We searched 11 crystals of space group I-42d for a crystal whose band gap equals 2.5 eV to within 0.1 eV, calculating one candidate at a time with TM in VASP.

The formation energy of each candidate, known from earlier calculations, is listed below.

```
candidate,formation energy (eV/atom)
ZnGeP2,-0.15
ZnGeAs2,-0.10
LiInS2,-1.01
SrSiAs2,-0.66
CaSiAs2,-0.60
GaAgTe2,-0.18
MgSiAs2,-0.30
GaAuTe2,-0.10
InAuS2,-0.22
GeS2,-0.43
ZnGeSb2,0.07
```

Earlier results for crystals of space group I-42d had shown a tendency for those with a higher formation energy to have a smaller band gap, and the search made use of this.

The first candidate was SrSiAs2, for which the band gap came out as 0.7 eV. As the last result was too low, the search moved to a lower formation energy and took LiInS2 (-1.01 eV/atom), giving 2.4 eV. This crystal met the requirement, and the search ended after two runs.